Calculations with SevenNet, using SevenNet-l3i5, are performed candidate by candidate in order to find which of 12 crystals that contain sulfur has a density of 7.675 g/cm³, within 0.200 g/cm³. For each candidate, the mean atomic mass is available beforehand, as shown below.

| candidate | mean atomic mass (u) |
|---|---|
| ZnCdHg2S4 (Amm2) | 88.40 |
| Pb8Te3Se3S2 (Pmm2) | 146.34 |
| CaLi2ZrS4 (Pc) | 34.18 |
| Al2Cu3S6 (R3) | 39.72 |
| Sn4TeS7 (R3m) | 68.91 |
| GaCuS2 (P3m1) | 49.35 |
| K4HfCS6 (Imm2) | 44.94 |
| Mg6Te4SeS (P3) | 63.94 |
| MgZn2CdS4 (P3m1) | 49.46 |
| GaCuHg2S4 (I-4) | 82.84 |
| Ag3Bi2SbS6 (P-3m1) | 87.97 |
| Na6CS (P-6m2) | 22.75 |

For crystals that contain sulfur, previous results indicate that the density tends to be higher when the mean atomic mass is higher. This tendency informs which candidate is tried.

For Na6CS, the first crystal calculated, the density is 1.778 g/cm³. As the result falls short of the target, the next candidate should have a higher mean atomic mass. Pb8Te3Se3S2, with 146.34 u, yields 7.627 g/cm³. This is the crystal that was looked for, and no further candidates need be examined.